Among 9 crystals of space group Cmcm, one with a Young's modulus of 50.2 GPa is wanted, to within 9.0 GPa. The Young's modulus is obtained for each candidate in turn with PBEsol, using VASP.

The following table lists the volume per atom of the candidates, drawn from calculations carried out earlier.

```
candidate,volume per atom (Å³)
Al3Sb2As,21.4
Rh2W,14.1
ZrSi2,16.3
InSb,27.0
Si3Ge,20.6
K2AuP,27.3
BaSi,30.5
K2AuSb,32.8
YGa,23.2
```

Earlier results for crystals of space group Cmcm show that those with a larger volume per atom mostly have a lower Young's modulus. This trend, which holds for crystals of space group Cmcm, guides the choice of candidates.

The search starts with Al3Sb2As, which gives 60.6 GPa. Too high, so the search moves to a larger volume per atom. YGa, at 23.2 Å³, yields 113.3 GPa. The value for YGa departs from the target, contrary to expectation from its volume per atom. Other factors play a part, and the search proceeds. Since the result exceeds the target, InSb is chosen next for its larger volume per atom of 27.0 Å³. Its value is 56.1 GPa. This is the crystal sought, as its value is close enough to 50.2 GPa.